My goal was a strain normal to the plane of -4.16 % for Ag2Se (antifluorite), within 0.40 %, by adjusting the biaxial strain in the (001) plane. I did the calculations in SIESTA 5.4.2 at the PBEsol level. Any run I do has to be at one of -2.4, -1.2, +1.2 and +2.4 %, as no other settings are possible.

Starting at +1.2 %, I got a value of -2.24 %.

The last result was too high, and since a crystal that is stretched in a plane usually gets thinner across it, +2.4 % was the sensible next setting. That run gave -4.13 %. This is close enough to -4.16 %, and the search ended with that run.